Adjusting the biaxial strain in the (010) plane until Nb2CN (Imm2) has the required Fermi velocity

Which biaxial strain in the (010) plane puts the Fermi velocity of Nb2CN (Imm2) at 3.328 ×10⁵ m/s, within 0.010 ×10⁵ m/s? Calculations with LDA in FLEUR MaX-R8.1 settle it. All structures had been relaxed with PBE before these runs. Runs are only available at -1.5, 0, +1.5 and +3 %.

A first run at +3 % gives 3.251 ×10⁵ m/s. Since the starting run used an extreme setting and fell short, everything left lies on one side of it. 0 % is next and gives 3.400 ×10⁵ m/s.

The last two runs, joined by a straight line, put the target near +1.4 %. The closest available, +1.5 %, gives 3.323 ×10⁵ m/s. That is close enough, so the search stops after three runs.